## Screening crystals with the rock-salt structure by bulk modulus

The search is for a crystal among 11 crystals with the rock-salt structure whose bulk modulus is 371.00 GPa, within 8.00 GPa. Candidates are calculated one at a time with GFN1-xTB in tblite 0.8.0.

For each candidate the mean nearest-neighbour distance is already known from earlier work of this kind and appears in the table that follows.

```
candidate  mean nearest-neighbour distance (Å)
SiGe                                    2.6387
BN                                      1.7612
AgBr                                    2.9292
VC                                      2.0614
TiC                                     2.1399
AgCl                                    2.7900
BeSe                                    2.4663
CuCl                                    2.5581
TiN                                     2.0928
BAs                                     2.2568
InP                                     2.7177
```

Earlier results for crystals with the rock-salt structure show that those with a larger mean nearest-neighbour distance mostly have a lower bulk modulus. This relation guides the choice among the candidates. First, VC is calculated. Its bulk modulus comes out as 214.61 GPa. Since the value is too low, BN is chosen next for its smaller mean nearest-neighbour distance of 1.7612 Å. It yields 375.98 GPa. The search ends with BN, whose value of 375.98 GPa lies within the tolerance, after two runs.